## Finding the pressure that gives CSO (R3m) its wanted maximum zone-centre phonon frequency without LO shift

For CSO (R3m), we search for the pressure that brings the maximum zone-centre phonon frequency without LO shift to 2097.53 cm⁻¹, within 0.40 cm⁻¹. Each run uses HSE06+D3 in VASP. Only the settings 0, 1, 2 and 3 GPa are available for a run, and the search stays within them.

The first run, at 0 GPa, gives 2102.52 cm⁻¹. The search starts at the end of the available range, but the value there is too high. As a result, every remaining candidate lies on one side, and 1 GPa comes next. It yields 2097.78 cm⁻¹. With this value inside the tolerance, no further run is needed.